### Finding the strain along [001] under uniaxial stress that sets the minimum direct gap of WMoSe4 (Pmmn)

Goal: find the strain along [001] under uniaxial stress that gives WMoSe4 (Pmmn) a minimum direct gap of 1.346 eV, to within 0.006 eV. Each run is a GFN1-xTB calculation in tblite 0.8.0. The available settings are -4.5, -3, -1.5 and 0 %. No other settings can be run.

First run: −4.5 %, giving 1.251 eV.

The first run used an end setting and gave a value that was too low. Only settings on one side remain. The next is −1.5 %, which gives 1.346 eV.

That is close enough to 1.346 eV. The search stops after two runs.